### Finding the strain along [100] under uniaxial stress that sets the volume per atom of Ba2SrHf4PbO12 (I4/mmm)

Which strain along [100] under uniaxial stress gives Ba2SrHf4PbO12 (I4/mmm) a volume per atom of 14.47 Å³, within 0.01 Å³? Runs with PET-OMat-S in UPET 0.3.1 are used to find it. Runs are available only at -2.4, -1.6, -0.8 and 0 %.

The first run, at 0 %, gives 14.54 Å³. So far the result is too high. Because stretching a crystal usually gives it more volume, the search moved to -0.8 %. That run gave 14.49 Å³. The result is closer but not yet there. A run further on, at -1.6 %, gives 14.43 Å³. The settings -1.6 % and -0.8 % are neighbours. The target of 14.47 Å³ lies between their results. Neither result is within the tolerance. The closer one is -0.8 %, with 14.49 Å³. A straight line between the two results reaches the target at about -1.07 %.

Each run described above appears in the table below. The order is the order of computation.

```
strain (%)	volume per atom (Å³)
0	14.54
-0.8	14.49
-1.6	14.43
```